### Search among chlorine-doped crystals for a wanted substitution energy

Here the question is which of 11 chlorine-doped crystals reaches a substitution energy of 1.91 eV within 0.10 eV, answered by calculating one candidate at a time with PBEsol in the unnamed plane-wave code.

Listed below is the change in volume per atom for each candidate, as known from earlier calculations.

| candidate | crystal structure | defect | change in volume (%) |
|---|---|---|---|
| MgSb2O6 | P4_2/mnm | Cl-doped, cell of 36 atoms | 4.9 |
| RuO3 | P6_322 | Cl-doped, cell of 24 atoms | 3.9 |
| InP | rock salt | Cl-doped, cell of 32 atoms | 1.3 |
| Na2SO4 | Fddd | Cl-doped, cell of 28 atoms | 10.3 |
| Sn4Pb2Se3S3 | Pm | Cl-doped, cell of 24 atoms | 0.9 |
| In2FeS4 | spinel | Cl-doped, cell of 28 atoms | 0.7 |
| Nb5C2N3 | P-6m2 | Cl-doped, cell of 40 atoms | 1.7 |
| ZnHgS2 | P3m1 | Cl-doped, cell of 36 atoms | 1.2 |
| Ag4TeSe5 | I4/m | Cl-doped, cell of 30 atoms | 0.5 |
| Cd3Hg3Te4Se2 | Cm | Cl-doped, cell of 24 atoms | 2.5 |
| NbVO5 | Cc | Cl-doped, cell of 28 atoms | 4.0 |

In earlier results for chlorine-doped crystals, a larger change in volume per atom usually came with a higher substitution energy. Candidates were selected with this in mind.

The search opens with Cl-doped Na2SO4, whose substitution energy comes out at 3.06 eV.

The value lies above the target. The search therefore moves to Cl-doped NbVO5, whose change in volume per atom of 4.0 % is smaller, and obtains 1.92 eV.

This crystal is therefore the one sought, and the search ends here.